The biaxial strain in the (001) plane at which the in-plane stress of RbGaO2 (Fd-3m) equals -0.47 GPa, to within 0.10 GPa, is found by calculations in UPET with PET-OMat-S. The set of settings for which results can be obtained is limited to -2, -1, +1 and +2 %.

At +1 %, the first run yields 0.49 GPa. The current result is too high. It is known that more stretching needs more tensile stress. The search therefore moves to -1 %, which yields -0.49 GPa. The deviation from the target -0.47 GPa is within the tolerance. The search ends here. An exact value of -0.47 GPa corresponds, by interpolation, to about -0.96 %.